Calculations with PBE in GPAW are used to track down the share of Si replaced by Ge at which the transverse speed of sound of Si (diamond) comes to 5.19 km/s, allowing a margin of 0.10 km/s. Because runs can only be performed at 0, 25, 50, 87.5 and 100 %, the question comes down to choosing among these settings.

The first run, at 50 %, gives 3.83 km/s. Since the value is too low and the direction is not yet known, a second run is made at 25 %. It yields 4.38 km/s. Heading the right way but not yet far enough, the search pushes on to 0 %, where the result is 5.23 km/s. That is within the tolerance, so the search ends there, after three runs.